A minimum direct gap of 1.326 eV, within 0.200 eV, is the target for a search among 11 crystals that contain germanium. The calculations use HSE06 in VASP 6.6.1, one candidate after another. The crystal structures were relaxed with PBEsol beforehand. Known values of the mean atomic mass for all candidates:

```
candidate   structure  mean atomic mass (u)
Ge2PbSe3         Immm                    98
TiGeO4         P2_1/c                    31
Ge3Pb5O8         Imm2                    86
Si2GeSnO8        Immm                    31
SiGe11             Cm                    69
Ge2SnTe2Se       P3m1                   100
Si2GeN4           R3m                    26
Si2GeC3        P6_3mc                    27
ZrHfTiGeO8        I-4                    43
Ti2GeO6            C2                    29
Si7Ge5             Cm                    47
```

Among crystals that contain germanium, a higher mean atomic mass has mostly gone with a smaller minimum direct gap in earlier results, and the search uses this as a guide.

The first candidate is Si2GeN4, with a minimum direct gap of 3.981 eV. To lower the result, a crystal with a higher mean atomic mass is taken: SiGe11 (69 u). Its result is 0.806 eV. The value is too low. With a lower mean atomic mass of 47 u, Si7Ge5 is next and gives 1.226 eV. Its result meets the target of 1.326 eV within the tolerance, and the search among the crystals ends.